We're looking among 13 crystals of three elements for one with a density of 5.0 g/cm³, to within 0.2 g/cm³. We work through them one by one, using PET-MAD-S 1.6 in UPET. For guidance, this is the known mean atomic mass of each candidate:

```
candidate,mean atomic mass (u)
ZrHf5N6 (P2/m),88.98
GaCuTe2 (R-3m),97.12
AlBP2 (P3m1),24.93
ZrRuSi (P-62m),73.46
Al2BAs3 (P3m1),48.26
Sc4In3N7 (R3m),44.45
ZnSO4 (I-4),26.91
TaNbTe8 (P422),129.47
Ag2BrF (R-3m),78.66
Al2Ga3As5 (Imm2),63.77
Mg2PtO4 (Imma),43.96
Al3AsP2 (P3m1),36.30
AgPN2 (I-42d),41.71
```

Looking at earlier results for crystals of three elements, we see that a higher mean atomic mass usually comes with a higher density. That tells us where to look. Starting with AlBP2, the result is 2.6 g/cm³. This is too low. A crystal with a higher mean atomic mass is next. This is Al2BAs3, with a mean atomic mass of 48.26 u. It gives 4.0 g/cm³. A straight line through the last two results puts the target at a mean atomic mass of about 64.92 u. The closest remaining candidate is Al2Ga3As5, at 63.77 u, and it gives 4.6 g/cm³. Fitting a straight line through the last two results, we'd want a mean atomic mass of roughly 74.11 u. ZrRuSi comes closest among the rest at 73.46 u. It gives 7.7 g/cm³. Think of it as a window on mean atomic mass, from 63.77 u up to 73.46 u. The results so far, together with the rule behind the search, say the crystal for 5.0 g/cm³ belongs in there. No candidate we still have untried is inside the window. Al2Ga3As5 is the closest, with 4.6 g/cm³.